Determination of the share of Ga replaced by Al at which Ga2Pt (antifluorite) reaches a target lattice parameter a

This search determines the share of Ga replaced by Al that brings the lattice parameter a of Ga2Pt (antifluorite) to 5.9335 Å, within 0.0040 Å. Calculations use MACE-MPA-0 and are performed in MACE. Runs are available only at the following settings: 0, 12.5, 50, 75 and 100 %.

Run 1, at 12.5 %: 5.9979 Å.
Result too high. To establish the direction, the next run is at 50 %: 5.9638 Å.
Assuming a linear dependence between the last two runs gives 83 %. The closest setting available, 75 %, yields 5.9495 Å.
The last step went in the right direction but not far enough. The next run is at 100 %, further on, and gives 5.9327 Å.
The tolerance is met. No further runs are made.